Searching crystals of space group Pm-3m for a target density

Which of 10 crystals of space group Pm-3m has a density of 4.422 g/cm³, within 0.100 g/cm³? The density is calculated for one candidate at a time with PBE+D3(BJ) in SIESTA 5.4.2.

The search is guided by the mean atomic mass, which is known for each candidate and listed here.

| candidate | mean atomic mass (u) |
|---|---|
| KNa3H4 | 14.01 |
| Sr3PbO | 97.21 |
| MgCd3O4 | 53.19 |
| Na3LiBr4 | 49.44 |
| Mg3CdO4 | 31.17 |
| Sr3SnO | 79.51 |
| NaLi3Br4 | 45.43 |
| K4I3F | 69.51 |
| K4IF3 | 42.54 |
| Mg3ZnO4 | 25.29 |

In earlier results for crystals of space group Pm-3m, the density mostly rises with the mean atomic mass, so that a higher mean atomic mass goes with a higher density. The candidates are chosen accordingly.

The first candidate is KNa3H4, with a calculated density of 1.474 g/cm³.

Because the value is too low, the search turns to MgCd3O4, which has a higher mean atomic mass (53.19 u). The calculation gives 7.001 g/cm³.

The last two results, joined by a straight line, meet the target at a mean atomic mass of about 34.91 u. Of the remaining crystals, Mg3CdO4 (31.17 u) is closest. It gives 4.794 g/cm³.

By a straight line through the two latest results, the target lies near a mean atomic mass of 27.46 u. So next is Mg3ZnO4, at 25.29 u: 4.385 g/cm³.

That meets the target of 4.422 g/cm³ within the tolerance, and the search stops after four runs.